This search concerns AlGaB2N4 (Cm). We want the strain along [001] under uniaxial stress at which its transverse strain is -0.34 %, within 0.08 %. All runs use MACE-MPA-0 in MACE. You can run the calculation at -3, -1.5, +1.5 and +3 %, but at no other setting.

Run 1 is at +3 %. We get -0.73 %. With -1.5 % we get 0.38 %. We chose this setting because the last value was too low and a crystal that is stretched in one direction usually shrinks across it.

A linear estimate from the last two runs gives about +1.4 %. The nearest setting available is +1.5 %. There we get -0.37 %. We are close enough to -0.34 % now, so we stop. In total we made three runs.